Which of the sheets that contain indium has the band gap we want?

Our task is to find, among 10 sheets that contain indium, a crystal whose band gap is 2.223 eV, within 0.060 eV. We use vdW-DF-cx in SIESTA 5.4.2 and calculate one candidate after another. Here is the mean nearest-neighbour distance for each candidate, as found in earlier calculations:

| candidate | form | mean nearest-neighbour distance (Å) |
|---|---|---|
| Zn2In2S5 | single layer | 2.417 |
| InF | single layer | 2.366 |
| MgIn2Se4 | single layer | 2.602 |
| In2BiSb | 2 layers | 3.025 |
| In2Te3 | 2 layers | 2.954 |
| GaInSe2 | 2 layers | 2.592 |
| In4TeSeS2 | single layer | 2.611 |
| InSbTe2Se | single layer | 2.924 |
| InTe | 2 layers | 2.832 |
| InSe | 2 layers | 2.677 |

Earlier results for sheets that contain indium show that those with a larger mean nearest-neighbour distance mostly have a smaller band gap. We use this to guide our choice.

First we calculate In2Te3 and get a band gap of 0.000 eV.

We are below the target, which points to a smaller mean nearest-neighbour distance. The next candidate is InF, with a mean nearest-neighbour distance of 2.366 Å, and it gives 2.251 eV.

So this is the crystal we were looking for, and the search stops here after two runs.